The minimum direct gap of AlBiO3 (R3m) should reach 2.96 eV within 0.01 eV. The biaxial strain in the (0001) plane is varied to find the point. Method: PBEsol, program: GPAW 26.7.0. Calculations can be done for -1.5, 0, +1.5 and +3 % and for no other settings.

First setting +3 %. The value comes out as 3.00 eV. An extreme setting was used for the first run. The value it gave was too high. The search can only move one way from there. +1.5 % came next. It gave 2.95 eV. This is within the tolerance. The search ends here. Interpolation between the runs puts exactly 2.96 eV at about +1.80 %.